I searched for the thickness of a film with (100) faces at which the mean nearest-neighbour distance of LaFeSi (P4/nmm) comes to 2.4786 Å, with a tolerance of 0.0010 Å, running MACE-MPA-0 in MACE. The only settings I can do runs at are 6.1, 8.1, 10.1 and 12.1 Å.

I started at 6.1 Å and got 2.4577 Å. A run at one limit of the range gave a value that is too low. The search can only move inward from there. Next comes 8.1 Å, with a result of 2.4593 Å. That step went the right way but not far enough, so I went further, to 10.1 Å. It gives 2.4706 Å. The change was in the right direction, just too small, so the next run was at 12.1 Å, which gives 2.4787 Å. Since this is within the tolerance, I ended the search here.